**CuSn (NiAs type): the biaxial strain in the (0001) plane that gives a wanted strain normal to the plane**

At which biaxial strain in the (0001) plane does the strain normal to the plane of CuSn (NiAs type) reach -1.157 %, within 0.100 %? Calculations with r2SCAN in the unnamed code answer this. The possible settings are -2.4, -1.2, +1.2 and +2.4 %, and no others.

A first calculation at -2.4 % yields 1.698 %. With the value too high and given that a crystal that is stretched in a plane usually gets thinner across it, the search continues at +1.2 %: -0.619 %. From a straight line through the last two runs, the estimate is +2.0 %. The run at +2.4 %, nearest to it, gives -1.151 %. That is within tolerance, so no further run is needed. The search took three runs.

All runs, in the order made:

| strain (%) | normal strain (%) |
|---|---|
| -2.4 | 1.698 |
| 1.2 | -0.619 |
| 2.4 | -1.151 |